Among 16 crystals of four elements, a crystal with a maximum zone-centre phonon frequency without LO shift of 1124.9 cm⁻¹, within 30.0 cm⁻¹, is sought. Calculations with MACE-MPA-0 in MACE are carried out for one candidate after another.

The candidates are listed below together with their known mean atomic mass.

```
candidate    structure  mean atomic mass (u)
FeNiCuPd          Pmm2                 71.13
GaInCu2Pd2       P-6m2                 87.41
Al2B4PN5          P3m1                 16.52
MnGaNiPt         F-43m                 94.61
Ba2ScTaO6       P4/mmm                 59.66
NaSr2AsCl2       P-6m2                 57.34
Ge2Sn4Se3S3       P2/m                 79.43
Ni4CuAgSn2        R-3m                 80.45
BaTiAl2O6       P4/mmm                 33.52
Sr2TaBiO6       P4/mmm                 66.12
Sc2BiBrO4       P4/mmm                 55.35
AlFeBi2O6           R3                 59.68
Si2GeSnTe8          P3                105.69
HfTaNb2C4         C2/m                 74.16
GaAu2BiO4        P-3m1                 92.08
BaZr2PbO6         Cmcm                 62.30
```

In the earlier results for crystals of four elements, the maximum zone-centre phonon frequency without LO shift was mostly lower for crystals whose mean atomic mass is higher. This trend guided the order in which candidates were examined.

The first candidate is AlFeBi2O6, and its maximum zone-centre phonon frequency without LO shift comes out as 616.3 cm⁻¹.

A crystal with a lower mean atomic mass is required, as the last value is too low. Al2B4PN5, whose mean atomic mass is 16.52 u, yields 1125.1 cm⁻¹.

The target 1124.9 cm⁻¹ is thereby met, so this crystal was taken as the one looked for.